At what strain along [1-100] under uniaxial stress does the density of AlGa6As7 (R3m) come to 5.02 g/cm³? A result within 0.01 g/cm³ is accepted, and each run is made with PET-OMAD-S in UPET. Calculations can be carried out at the following settings only: -3, -1.5, 0, +1.5 and +3 %.

First, the calculation is carried out at 0 %. The result is 5.06 g/cm³. It is known that stretching a crystal usually lowers its density. With the current value too high, the setting is therefore moved to +3 %, and 4.98 g/cm³ is obtained. The linear estimate from the last two runs is about +1.5 %. Since +1.5 % is the nearest available setting, it is chosen, and it gives 5.02 g/cm³. The target of 5.02 g/cm³ is thus met within the tolerance, and the search is complete after three runs.